### Setting the volume per atom of SbTe4 (P4/mcc): a search over biaxial strain in the (001) plane

Calculations with PET-OMat-S in UPET 0.3.1 determine the biaxial strain in the (001) plane at which SbTe4 (P4/mcc) has a volume per atom of 33.7 Å³, to within 0.1 Å³. Runs are available only at -2.25, -1.5, -0.75 and 0 %.

Starting at 0 %, the calculation gives 34.1 Å³.

The result so far is too high, and stretching a crystal usually gives it more volume. This points to -1.5 %, which gives 33.3 Å³.

By a linear estimate the target lies at about -0.75 %. The next run is at the nearest available setting, -0.75 %: 33.7 Å³.

This is within tolerance. The search ends.